There are 10 films that contain silicon to choose from. We look for one with a work function of 4.382 eV, within 0.040 eV, calculating one candidate at a time with PBEsol in GPAW. The table below lists the mean nearest-neighbour distance of each candidate, as known from earlier calculations.

\begin{tabular}{lrrr}
\hline
candidate & crystal structure & film & mean nearest-neighbour distance (Å) \\
\hline
ZrHfSi2(100) & Pmn2\_1 & 3.8 Å & 2.558 \\
Si3C(100) & Pmn2\_1 & 8.4 Å & 1.860 \\
W2MoSi6(100) & C2/m & 7.8 Å & 2.539 \\
Ta2Si(101) & I4/mcm & 3.9 Å & 2.579 \\
WSiGe(100) & Ibam & 12.0 Å & 2.585 \\
Ba3Al2Si2(010) & Immm & 5.0 Å & 2.803 \\
NbWSi2Ge2(010) & Cm & 4.9 Å & 2.551 \\
Pt2SiGe(100) & Pmma & 9.8 Å & 2.454 \\
TiNbSi4(110) & F222 & 6.2 Å & 2.447 \\
Si3Ge3PbC(010) & Cm & 3.8 Å & 2.194 \\
\hline
\end{tabular}

Among films that contain silicon, a larger mean nearest-neighbour distance has in earlier results mostly gone together with a smaller work function. The search draws on this tendency. For W2MoSi6(100), the first candidate, the calculation yields 4.531 eV. Since the value is too high, the next candidate should have a larger mean nearest-neighbour distance. For WSiGe(100) (2.585 Å), the result is 4.490 eV. Too high a result points to a crystal with a larger mean nearest-neighbour distance. The choice is Ba3Al2Si2(010), with 2.803 Å. It yields 2.114 eV. The rule that guided the search, together with the results obtained, points to a mean nearest-neighbour distance between 2.585 Å and 2.803 Å. No candidate that remains untried has a mean nearest-neighbour distance in this range. The search therefore ends here without a result. Of the crystals computed, WSiGe(100) came closest, with 4.490 eV.